The search covers 9 crystals that contain cobalt. The goal is a formation energy of -0.4797 eV/atom, within 0.0200 eV/atom. One by one, candidates get a SevenNet-l3i5 calculation in SevenNet.

The mean atomic mass of every candidate is already known. The table lists it.

\begin{tabular}{lrr}
\hline
candidate & structure & mean atomic mass (u) \\
\hline
YCo4B & P6/mmm & 55.9 \\
Fe3CoNiPd & Cm & 65.3 \\
Al2CoRu & Heusler & 53.5 \\
CoRuSi4 & R-3m & 45.4 \\
AlCo2Ag2P & P3m1 & 65.3 \\
ZnCoRuSi & F-43m & 63.4 \\
CoRu3Si8 & Pm-3m & 48.9 \\
Co2NiSi6 & I4/mmm & 38.3 \\
CoNiCu & I4mm & 60.4 \\
\hline
\end{tabular}

Earlier results give a useful hint, at least for crystals that contain cobalt. The mean atomic masses and formation energies mostly move together. So a candidate with a higher mean atomic mass likely has a higher formation energy.

1. First up is CoNiCu, with a formation energy of 0.0279 eV/atom.
2. To bring the value down, we need a lower mean atomic mass. CoRuSi4 has 45.4 u and gives -0.4296 eV/atom.
3. The result is above the target. We turn to a crystal with a lower mean atomic mass: Co2NiSi6, at 38.3 u. Its result is -0.4720 eV/atom.

This is the crystal the search was looking for.